## Search for the share of La replaced by Li that yields a target lattice parameter a in La (fcc)

For La (fcc), the share of La replaced by Li yielding a lattice parameter a of 4.72 Å to within 0.04 Å is sought. PBEsol calculations with VASP are used for this purpose. The search was confined to the discrete settings 0, 25, 75 and 100 %.

At 25 %, a value of 5.00 Å is obtained.

The result is too high. Since a single run does not indicate which direction to take, a further calculation at 100 % is made, yielding 4.31 Å.

Linear estimation based on the last two runs gives a setting of about 55 %. The run at 75 %, the closest available, results in 4.72 Å.

The target of 4.72 Å is thus met within the tolerance, and no further runs were required.